Which pressure gives AlGa3Sb4 (P3m1) a lattice parameter c of 14.053 Å, within 0.020 Å? Each run is a SevenNet-0 calculation in SevenNet. Runs are limited to 0, 2, 4 and 6 GPa.

First run at 0 GPa: 14.398 Å. So far the result is too high. Because pressure usually shortens the lattice parameters, the search moves to 2 GPa. The result there is 14.200 Å. The last two points put the target near 3.5 GPa on a straight line. Run at 4 GPa, the nearest available, gives 14.043 Å. This is within the tolerance, so the search ends.